We want to find the strain along [001] under uniaxial stress at which PdPt3Si2Ge2 (Pm) has a volume per atom of 15.69 Å³, give or take 0.01 Å³. To find it, we run r2SCAN calculations in VASP. The available settings are limited to -0.8, 0, +0.8 and +1.6 %.

We start at 0 % and get 15.73 Å³. Our current value is too high, and stretching a crystal usually gives it more volume. The search therefore moves to -0.8 %, which gives 15.69 Å³. The result falls within the tolerance, so the search is finished after two runs.